# Screening films that contain aluminium for a target band gap

Using VASP with PBE, I went through 10 films that contain aluminium one at a time to find one with a band gap of 3.57 eV, within 0.10 eV.

We already have the mean nearest-neighbour distance for all candidates from earlier calculations:

```
candidate         crystal structure    film  mean nearest-neighbour distance (Å)
Al2InN3(10-10)                P-3m1  13.1 Å                                 1.99
TaAlO4(001)                    C2/m   6.2 Å                                 1.88
ScAl2InN4(11-20)               R-3m   7.7 Å                                 2.04
Sc5AlN6(100)                   C2/m   6.7 Å                                 2.14
AlGa4As5(11-20)                 R3m   4.1 Å                                 2.43
Al2NiAg(11-20)                  R3m   4.3 Å                                 2.53
AlGa4SbAs4(100)                Imm2   8.3 Å                                 2.49
LaAlO3(11-20)                  R-3c   5.4 Å                                 1.96
Al2Au(110)             antifluorite  10.7 Å                                 2.61
SrZnAlSi2(11-20)               P3m1   6.2 Å                                 2.56
```

Among films that contain aluminium, a larger mean nearest-neighbour distance has mostly gone with a smaller band gap in earlier results, so the search uses that as a guide. Starting with ScAl2InN4(11-20), the calculated band gap is 0.00 eV. That's too low, so next is a crystal with a smaller mean nearest-neighbour distance: TaAlO4(001), at 1.88 Å. It gives 4.24 eV. A straight line through the last two results puts the target at a mean nearest-neighbour distance of about 1.91 Å. Among the remaining candidates, LaAlO3(11-20) comes nearest, at 1.96 Å. It gives 3.55 eV. So this crystal is the one, and no further candidates need checking.